For GaPb2SbO6 (P4/mmm), the aim is a minimum direct gap of 0.639 eV, within 0.010 eV. The strain along [110] under uniaxial stress is varied, and each setting is calculated with PBEsol in Quantum ESPRESSO. The accessible settings are limited to 0, +0.75, +1.5 and +2.25 %.

A first run at 0 % gives 0.704 eV. The opening run, at an outermost setting, returned a value above the target. All remaining candidates lie on one side of it. The search continues with +1.5 %, which gives 0.570 eV. A linear estimate from the last two results points to about +0.73 %. The closest setting that can be used is +0.75 %. It yields 0.637 eV. With this value the target is reached within the tolerance. The search is complete.